We seek the share of Al replaced by In that brings the bulk modulus of AlP (zinc blende) to 68 GPa, within 1 GPa, using PBEsol calculations in GPAW. Given: calculations can be carried out at 0, 25, 50, 75 and 100 % and at no intermediate or further setting.

The first run is at 0 % and gives 87 GPa. Since the first run already sat at an end of the range and came out too high, every remaining candidate lies on one side of it. Next: 50 %. Result: 77 GPa.

A straight line through the last two runs reaches the target at about 95 %. The nearest available setting is 100 %, which gives 68 GPa. The target is 68 GPa, and this result is within the tolerance. Total: three runs.